For ScGe2SbSe5 (single layer), we search for the biaxial strain in its plane that gives a film height of 13.33 Å within 0.04 Å. The calculations use PBEsol in GPAW 26.7.0. Calculations are possible at -3, -1.5, 0, +1.5 and +3 % and at no intermediate or further settings.

We start at -1.5 % and obtain 13.15 Å. The result falls short of the target, but one run alone does not indicate the direction. A second run at +1.5 % gives 12.78 Å.

The last two runs, joined by a straight line, point to about -3.0 %. At -3 %, the nearest available setting, the result is 13.33 Å. With this value inside the tolerance, no further run is needed.